Biaxial strain in its plane as a handle on the mean nearest-neighbour distance of ZrTe2 (single layer)

We look for the biaxial strain in its plane at which ZrTe2 (single layer) has a mean nearest-neighbour distance of 2.932 Å, within 0.002 Å, using PBE in GPAW. Runs are possible only at the following settings: 0, +1.5, +3 and +6 %.

Our first run is at 0 %. It yields 2.911 Å. The current result is too low. We know that stretching a crystal usually moves its atoms apart, so we move to +3 %, and the value there is 2.931 Å. This is within the tolerance, so the search ends here.